# Which of the crystals that contain barium has the wanted effective hole mass

Goal: an effective hole mass of 1.19 mₑ, with a tolerance of 0.05 mₑ. Candidates: 11 crystals that contain barium. Method: LDA in GPAW, one crystal per run. Before these calculations, all structures had been relaxed with r2SCAN. Candidates and their band gap, from earlier calculations:

| candidate | band gap (eV) |
|---|---|
| BaHfAs2O8 (P-3m1) | 3.830 |
| BaAu2O2 (I4_1/amd) | 1.507 |
| BaSr2Hf3O9 (P4/mmm) | 3.540 |
| BaAg2O2 (I4_1/amd) | 1.756 |
| BaHfSb2O8 (P-3m1) | 2.397 |
| BaCu2O2 (I4_1/amd) | 1.341 |
| Ba2CdO3 (Pnma) | 1.800 |
| CsBaBr3 (Pnma) | 4.019 |
| BaLi2O2 (I4_1/amd) | 2.733 |
| BaSrZrHfO6 (P2/m) | 3.252 |
| Ba2ZrSnO6 (P4/mmm) | 2.196 |

Earlier results for crystals that contain barium show that a larger band gap mostly goes with a larger effective hole mass. This guides the choice.

1. Starting with BaHfSb2O8 gives 2.48 mₑ.
2. The last result is above the target, so the search moves to a smaller band gap. BaCu2O2, with 1.341 eV, gives 0.93 mₑ.
3. Linear estimate from the last two results: a band gap near 1.518 eV. Of the remaining candidates, BaAu2O2, at 1.507 eV, comes nearest. Result: 0.40 mₑ.
4. The rule of thumb fails for BaAu2O2, whose result drifted from the target. More than band gap is at work. To bring the value up, the next candidate has a larger band gap: Ba2ZrSnO6 (2.196 eV). It returns 1.20 mₑ.

The search ends here, after four runs. This crystal is the one sought.